We look for the pressure at which MgV2O6 (C2/m) has a minimum direct gap of 2.502 eV. A deviation of up to 0.003 eV is accepted. The calculations use PBEsol in VASP. The only settings that can be computed are 0, 2, 4 and 8 GPa.

A first calculation at 0 GPa yields 2.675 eV. With the starting setting at the edge of what is available and its result above the target, the search can only proceed in one direction. It moves to 2 GPa, where the calculation returns 2.514 eV. The last step helped but did not go far enough. The next run, at 4 GPa, goes further. It gives 2.503 eV. The result falls inside the tolerance. The search is complete.

Here is the complete list of runs described above. They appear in the order in which they were carried out.

| pressure (GPa) | minimum direct gap (eV) |
|---|---|
| 0 | 2.675 |
| 2 | 2.514 |
| 4 | 2.503 |